This section seeks, among 12 crystals of two elements, one whose longitudinal speed of sound is 5.304 km/s within 0.200 km/s. Each candidate is calculated in turn with PET-OMAD-S in UPET. Each candidate's mean atomic mass is known in advance, as the following table shows.

```
candidate    structure  mean atomic mass (u)
TiSi              Cmmm                 37.98
NbMo            P4/nmm                 94.43
InPd3       Cu3Au type                108.52
Nb3Os            Pm-3n                117.24
SrIn2           P6/mmm                105.75
Si9C              Imm2                 26.48
BeS        zinc blende                 20.54
Si9Sn              R3m                 37.15
InAs       zinc blende                 94.87
SrAl4           I4/mmm                 39.11
TaAl3           I4/mmm                 65.47
FeSi             P2_13                 41.97
```

As earlier results for crystals of two elements show, those with a higher mean atomic mass tend to have a lower longitudinal speed of sound, which serves as a guide in choosing candidates. For BeS, the first candidate, the longitudinal speed of sound comes out as 8.552 km/s. Next comes NbMo, chosen for its higher mean atomic mass of 94.43 u because the last result was too high, and it yields 5.428 km/s. Here the tolerance is met, and this crystal is the one that was looked for.